# The transverse speed of sound of crystals of space group Imm2 and the search for a given value

Among 9 crystals of space group Imm2, I looked for one with a transverse speed of sound of 3.78 km/s, within 0.09 km/s, calculating the transverse speed of sound with PET-OMat-S in UPET for one candidate at a time.

The following table gives the mean nearest-neighbour distance of the candidates, taken from earlier calculations.

```
candidate,mean nearest-neighbour distance (Å)
ZnCd2Te2Se,2.701
Ga3Sb2P,2.494
Ga3AsP2,2.399
In3AsP2,2.595
Al3AsP2,2.398
ZnCd2Hg2S5,2.518
HfVN2,2.150
TaVP2,2.444
GeSn5C4,2.258
```

To choose the next candidate, I relied on earlier results for crystals of space group Imm2: those with a larger mean nearest-neighbour distance mostly show a lower transverse speed of sound.

I began with ZnCd2Hg2S5, whose transverse speed of sound came out as 1.82 km/s.

This value is too low. A smaller mean nearest-neighbour distance was called for, so I chose GeSn5C4, at 2.258 Å, which gave 3.09 km/s.

Since this falls short of the target, I turned to a crystal with a smaller mean nearest-neighbour distance, namely HfVN2 (2.150 Å), and obtained 4.16 km/s.

I regret that the search ended without finding a crystal that meets the requirement. By the rule that guided it and by the results obtained, the mean nearest-neighbour distance of the wanted crystal should fall between 2.150 Å and 2.258 Å. No untried candidate lies in that interval. Of all the crystals computed, HfVN2 came closest, with 4.16 km/s.